The question was at which shear strain between [0001] and [1-100] the mean nearest-neighbour distance of K4ZnP2 (R-3m) comes to 2.8559 Å, within 0.0005 Å. We answered it with PBE calculations in CP2K 2026.2. No setting other than 0, +1.5, +3 and +4.5 % is accessible to the calculations.

We started at 0 % and obtained 2.8596 Å.

Starting at the limit of the range, the first run gave too high a value. The remaining settings all lie on one side of it. Of these, +3 % comes next. Its run gives 2.8523 Å.

A linear estimate from the last two runs places the target near +1.5 %. We used the nearest available setting, +1.5 %, and obtained 2.8558 Å.

This lies within the tolerance of the target value. No further runs are needed.